Matching a prescribed minimum direct gap within a set of crystals of space group R3c

Aim: a crystal among 12 crystals of space group R3c with a minimum direct gap of 4.75 eV, within 0.10 eV. Method: PBE in GPAW 26.7.0, one candidate at a time. Before these calculations, I had relaxed the crystal structures with PBEsol.

The table lists the known mean atomic mass of each candidate.

| candidate | mean atomic mass (u) |
|---|---|
| AlBiS3 | 66.4 |
| Cu3AsS3 | 51.7 |
| AlBiSe3 | 94.6 |
| ScAlO3 | 24.0 |
| Na3AsS3 | 34.3 |
| Li3SbS3 | 34.1 |
| K3SbS3 | 47.9 |
| CdSnO3 | 55.8 |
| MgSnO3 | 38.2 |
| ScInO3 | 41.6 |
| Na3SbS3 | 41.0 |
| LiTaO3 | 47.2 |

I guide the choice by a trend seen in earlier results for crystals of space group R3c: those with a higher mean atomic mass mostly have a smaller minimum direct gap.

1. I begin with Na3AsS3 and obtain a minimum direct gap of 2.36 eV.
2. With the result below the target, I go to a lower mean atomic mass and calculate ScAlO3 (24.0 u). It gives 4.80 eV.

That matches the target of 4.75 eV within the tolerance, and I stop after two runs.